Which of 12 crystals that contain niobium has a formation energy of -2.478 eV/atom, within 0.100 eV/atom? We calculate the formation energy for one candidate at a time with MACE-MPA-0 in MACE.

The table below lists the mean nearest-neighbour distance of each candidate from earlier calculations.

```
candidate,structure,mean nearest-neighbour distance (Å)
Nb2SnO6,R3,1.97
ZrNbSi2O8,P-4m2,1.88
Ta3NbRu4,Pmmm,2.73
TaNbAg2O6,P4/m,2.12
Nb2O5,Pmmn,1.89
Zr2HfNbO8,I-42m,2.04
Sr3NbAlO7,I4mm,2.10
Hf2Nb3C2N3,Imm2,2.22
K2NaNb3O9,P3m1,2.07
Ti2NbN3,I4/mmm,2.09
TaNbRu2,P4/mmm,2.73
NbVTe4,Cmmm,2.70
```

Among crystals that contain niobium, a larger mean nearest-neighbour distance has mostly gone with a higher formation energy in earlier results. The search uses this to choose candidates.

We start with TaNbAg2O6 and obtain a formation energy of -2.030 eV/atom. Since the value is above the target, the next choice is Nb2SnO6, whose mean nearest-neighbour distance is smaller at 1.97 Å. The result is -2.445 eV/atom. The result matches the target of -2.478 eV/atom, so this is the crystal sought. The search ends after two runs.